The search looked for a band gap of 2.47 eV, within 0.10 eV, among 10 films that contain scandium. Each candidate was calculated in turn in VASP at the r2SCAN level.

Earlier calculations had given the mean nearest-neighbour distance for each candidate, listed in the table below.

\begin{tabular}{lrrr}
\hline
candidate & crystal structure & film & mean nearest-neighbour distance (Å) \\
\hline
ScInO3(11-20) & R3c & 5.4 Å & 2.04 \\
Sc2HfGeO7(010) & Cm & 8.8 Å & 1.88 \\
YSc2In3N6(100) & C2/m & 7.0 Å & 2.27 \\
ScAuSi(11-20) & P-6m2 & 6.3 Å & 2.59 \\
Sc3In2N5(010) & Immm & 9.1 Å & 2.24 \\
LiSc2Pt(110) & Heusler & 6.9 Å & 2.80 \\
YScInN3(010) & Imm2 & 7.1 Å & 2.29 \\
Sc2CO(10-10) & R-3m & 4.6 Å & 2.07 \\
MgScGa(110) & half-Heusler & 6.8 Å & 2.74 \\
ScIn2N3(100) & Cmc2\_1 & 10.7 Å & 2.10 \\
\hline
\end{tabular}

The search was guided by a trend seen earlier for films that contain scandium: where the mean nearest-neighbour distance was larger, the band gap was mostly smaller.

First, YSc2In3N6(100) was taken, giving a band gap of 1.55 eV.

Since the value fell short of the target, the next candidate was Sc2CO(10-10), with a smaller mean nearest-neighbour distance of 2.07 Å. Its result was 0.00 eV.

Contrary to the rule of thumb, Sc2CO(10-10) gave a value further from the target. The mean nearest-neighbour distance alone did not decide the outcome. To raise the value, Sc2HfGeO7(010) was calculated next, its mean nearest-neighbour distance being 1.88 Å and thus smaller. The result was 4.45 eV.

From the last two results, a straight line gave a mean nearest-neighbour distance of about 1.96 Å for the target. ScInO3(11-20), at 2.04 Å, was the nearest remaining crystal and gave 2.44 eV.

The crystal therefore met the requirement, and the search stopped here.